For Al5InSb6 (Pm) I looked for the biaxial strain in the (001) plane that gives a density of 4.543 g/cm³, accepting a deviation of up to 0.006 g/cm³. The calculations were done with PET-OMAD-S in UPET. My runs are limited to -1, -0.5, 0, +0.5 and +1 %.

A first calculation at 0 % yields 4.530 g/cm³.

Status: the value is too low. From physics, stretching a crystal usually lowers its density. I therefore ran -0.5 % next, which returned 4.562 g/cm³.

No setting meets the target. The target of 4.543 g/cm³ lies between the results for -0.5 % and 0 %, which are neighbours, but neither is within tolerance. The closest is 0 % with 4.530 g/cm³. A straight line between the two results reaches 4.543 g/cm³ at about -0.20 %.